Among 14 crystals of space group I4/mmm, we look for one with a maximum zone-centre phonon frequency without LO shift of 219 cm⁻¹ within 10 cm⁻¹. The maximum zone-centre phonon frequency without LO shift is calculated for one candidate at a time with PBEsol in the unnamed code.

We list the mean nearest-neighbour distance of the candidates in the table below. The values are taken from earlier calculations.

| candidate | mean nearest-neighbour distance (Å) |
|---|---|
| Ta3Pd2 | 2.73 |
| TaPd2 | 2.72 |
| LaRu2As2 | 2.59 |
| Ge | 2.45 |
| Ta2PtRu | 2.79 |
| ZrHf3N4 | 2.25 |
| AgPdSn | 2.72 |
| Ge2SnTe3 | 2.94 |
| Ta2CuRh | 2.75 |
| Zn2Cu3S5 | 2.41 |
| FeCo8 | 2.43 |
| CsRe2P2 | 2.64 |
| CsO2 | 1.85 |
| CeAl4 | 2.69 |

The choice of candidates is guided by earlier results for crystals of space group I4/mmm. In these, the maximum zone-centre phonon frequency without LO shift is mostly lower when the mean nearest-neighbour distance is larger.

1. Starting with Ta2PtRu, the result is 208 cm⁻¹.
2. Too low a result calls for a smaller mean nearest-neighbour distance. The candidate Ta3Pd2, at 2.73 Å, gives 187 cm⁻¹.
3. The value for Ta3Pd2 went the wrong way. This shows that the mean nearest-neighbour distance is not the only factor. Since the value is too low, CeAl4 is taken next for its smaller mean nearest-neighbour distance of 2.69 Å. The result is 404 cm⁻¹.
4. Since the value is too high, TaPd2 is taken next for its larger mean nearest-neighbour distance of 2.72 Å. The result is 218 cm⁻¹.

This crystal meets the target within the tolerance. The search is complete.